## Adjusting the in-plane stress of Li4NCl (R-3m) by varying the biaxial strain in the (0001) plane

For Li4NCl (R-3m), the biaxial strain in the (0001) plane is to be found at which the in-plane stress comes to −1.14 GPa ± 0.10 GPa. Each setting is calculated with PBEsol in Quantum ESPRESSO 7.5. We can perform runs at -1, -0.5, +0.5 and +1 %, but at no other settings.

At +0.5 %, the starting point, the calculation gives 0.56 GPa. So far the result is too high. It is known that more stretching needs more tensile stress. The search therefore continues with −1 %, and the calculation returns −1.20 GPa. With this the target of −1.14 GPa is met within the tolerance, and the search is complete.